A crystal with a target density among crystals of space group Cm that contain carbon

The question is which of 9 crystals of space group Cm that contain carbon has a density of 13.15 g/cm³, within 0.40 g/cm³. I calculated the density one candidate at a time with PBEsol in VASP 6.6.1.

These are the candidates and their mean atomic mass, which I already had.

| candidate | mean atomic mass (u) |
|---|---|
| TaW2CN2 | 98 |
| Ti2Ta2CN3 | 64 |
| Si5GePbC5 | 40 |
| CuAg2Se3C3N3 | 50 |
| Si4GeSn2C5 | 40 |
| ZrTa3WC5 | 88 |
| Si8Ge3C | 38 |
| Si6SnC | 37 |
| SiGe8SnC2 | 63 |

For crystals of space group Cm that contain carbon, earlier results show that those with a higher mean atomic mass mostly have a higher density, so I used that to guide the choice. First I calculated Si5GePbC5 and got 5.13 g/cm³. The value is too low, so ZrTa3WC5 is tried next for its higher mean atomic mass of 88 u. It gives 13.13 g/cm³. So this is the crystal I was looking for.